**Adjusting biaxial strain in the (001) plane to reach a target minimum direct gap in SnO2 (rutile)**

The aim is to find the biaxial strain in the (001) plane at which the minimum direct gap of SnO2 (rutile) reaches 0.470 eV, within 0.006 eV, using LDA calculations in SIESTA. We can run the calculations at 0, +0.5, +1 and +1.5 %, and at no other settings.

The first run, at 0 %, gives 0.596 eV.
Starting from an end setting gave a result that is too high. The search therefore proceeds in the one direction left open, to +1 %, where the result is 0.510 eV.
From the last two runs, a straight line puts the target at about +1.47 %. Closest to that is +1.5 %, with a result of 0.469 eV.
Here the result falls within the tolerance around the target 0.470 eV, and the search ends.